So, for WMoSi2Ge2 (C2/m), we're looking for the thickness of a film with (100) faces where the surface energy comes out at 1.665 J/m², within 0.008 J/m². Each run is a PBE calculation in VASP 6.6.1. The runs available to us cover 4, 8.1, 12.1 and 16.2 Å, and nothing in between.

First we try 16.2 Å, which gives 1.835 J/m². Look at where we started: an end of the range, and the value was already too high. Only one direction is left, so we go to 8.1 Å, which gives 1.782 J/m². The last step helped, but only partly, so we push on to 4 Å and get 1.665 J/m². That is within the tolerance, so we stop.